The aim is to find the pressure at which KNbO3 (cubic perovskite) has a density of 6.17 g/cm³, within 0.08 g/cm³. Each run is a PBE calculation in the unnamed plane-wave code. Runs are possible at -1, 0, 3, 7, 15, 30, 50, 75 and 100 GPa only.

The search begins at 0 GPa, which gives 4.58 g/cm³. The result so far is too low, and pressure raises the density. This points to 30 GPa. Result: 5.21 g/cm³. From the last two runs, a linear estimate gives roughly 75.7 GPa. The closest setting that can be used is 75 GPa. It yields 5.86 g/cm³. A straight line through the last two runs reaches the target at about 96.5 GPa. The nearest available setting is 100 GPa, which gives 6.16 g/cm³. This matches the target within tolerance. Four runs in total.